For CoCu (R-3m), we look for the strain along [11-20] under uniaxial stress that brings the uniaxial stress to −2.44 GPa, within 0.30 GPa. The runs are done with MEAM in LAMMPS 22 Jul 2025. Runs can only be done at -1.5, -0.75, +0.75 and +1.5 %. Nothing in between is available.

The first run, at +1.5 %, gives 2.78 GPa. So far the result is too high. It is known that more stretching needs more tensile stress. This points to +0.75 % as the next setting, and it gives 1.44 GPa.

From a linear estimate through the last two points, the target lies near −1.42 %. The closest available setting, −1.5 %, yields −3.26 GPa. The runs at −1.5 % and +0.75 % fall on either side of the target. A run at −0.75 %, between the two, yields −1.56 GPa. Settings −1.5 % and −0.75 % are neighbours, and their results enclose −2.44 GPa. Both miss the tolerance. The best available choice is −1.5 %, giving −3.26 GPa, while a straight line between the two results crosses the target at about −1.14 %.